Let us ask at what strain along [0001] under uniaxial stress the volume per atom of Ti (P6/mmm) equals 16.537 Å³, allowing a tolerance of 0.020 Å³. The answer comes from calculations with HSEsol, made in the unnamed code. We are restricted to the settings -1.5, -0.75, 0, +0.75 and +1.5 %, since these are the only ones for which calculations can be run.

A first calculation at +1.5 % yields 16.612 Å³. It helps here to recall that stretching a crystal usually gives it more volume. The value obtained so far is too high, so the next run uses 0 %, on the side this indicates, and yields 16.451 Å³. A straight line through the last two points meets the target at about +0.80 %. The nearest available setting, +0.75 %, yields 16.534 Å³. With 16.534 Å³ at +0.75 % the target is met, and the search ends after three runs.

All runs discussed so far are collected in the following table, in the order in which they were carried out.

| strain (%) | volume per atom (Å³) |
|---|---|
| 1.5 | 16.612 |
| 0 | 16.451 |
| 0.75 | 16.534 |